# Crystals that contain bismuth: finding a match for a target band gap

The question is which of 12 crystals that contain bismuth reaches a band gap of 0.809 eV, give or take 0.100 eV. Each candidate gets its own PBE+D3(BJ) calculation in VASP. The geometries come from an earlier relaxation with PBEsol.

Here's the mean atomic mass of each candidate, which we already know:

```
candidate	structure	mean atomic mass (u)
GaBi	zinc blende	139
In2BiP	R3m	117
BiAsO4	P2_1/c	58
AgBiO2	C2/m	87
Ba8Bi4H2O	I4/mmm	130
SrMg2Bi2	P-3m1	111
BiPO4	P2_1/c	51
CuBiTeO	P4/nmm	104
Bi2SO2	I4/mmm	96
PbBiP12	P-1	56
BaNaBi	P-62m	123
LaAl2BiO6	P4/nbm	50
```

For crystals that contain bismuth, a higher mean atomic mass has mostly gone with a smaller band gap in earlier results, so that's a useful guide here. We start with BiPO4, and its band gap comes out at 3.932 eV. Too high. Next is BaNaBi, whose mean atomic mass is higher at 123 u, and it gives 0.378 eV. Since the result is below the target, we pick SrMg2Bi2 with its lower mean atomic mass of 111 u. That gives 0.554 eV. A linear estimate from the last two runs points to a mean atomic mass of around 94 u. So next is Bi2SO2, at 96 u, and the result is 0.843 eV. This crystal fits, and the search ends after four runs.